# Target shear modulus across crystals of three elements

Target: a shear modulus of 45.90 GPa, within 3.00 GPa. Candidates: 8 crystals of three elements. Method: SevenNet-l3i5 in SevenNet, one candidate per run. From earlier calculations, the candidates have the following mean nearest-neighbour distances:

```json
[
  {"candidate": "HfTiC2 (Pmmn)", "mean nearest-neighbour distance (Å)": 2.2135},
  {"candidate": "ZnSiO3 (R3c)", "mean nearest-neighbour distance (Å)": 1.8414},
  {"candidate": "Ni2CuGe2 (Pmma)", "mean nearest-neighbour distance (Å)": 2.4383},
  {"candidate": "Fe2WB3 (Cmcm)", "mean nearest-neighbour distance (Å)": 1.9841},
  {"candidate": "Sc2Ti2O7 (Fd-3m)", "mean nearest-neighbour distance (Å)": 1.9998},
  {"candidate": "Zr3Hf3O2 (P321)", "mean nearest-neighbour distance (Å)": 2.2641},
  {"candidate": "La3InO (Pm-3m)", "mean nearest-neighbour distance (Å)": 2.7689},
  {"candidate": "MgSb2O6 (P4_2/mnm)", "mean nearest-neighbour distance (Å)": 2.0175}
]
```

The choice draws on earlier results for crystals of three elements: there, a larger mean nearest-neighbour distance usually comes with a lower shear modulus.

1. For ZnSiO3, the first candidate, the shear modulus comes out as 123.77 GPa.
2. The value exceeds the target, which points to a larger mean nearest-neighbour distance. HfTiC2, with 2.2135 Å, gives 173.28 GPa.
3. For HfTiC2, the result moved away from the target. The mean nearest-neighbour distance is only a rough guide, and another candidate comes next. Since the result lies above the target, La3InO comes next, with a larger mean nearest-neighbour distance of 2.7689 Å. Its value is 17.67 GPa.
4. Below the target. Next is Ni2CuGe2, whose mean nearest-neighbour distance is smaller at 2.4383 Å, giving 44.07 GPa.

This crystal is the one sought, and the search ends.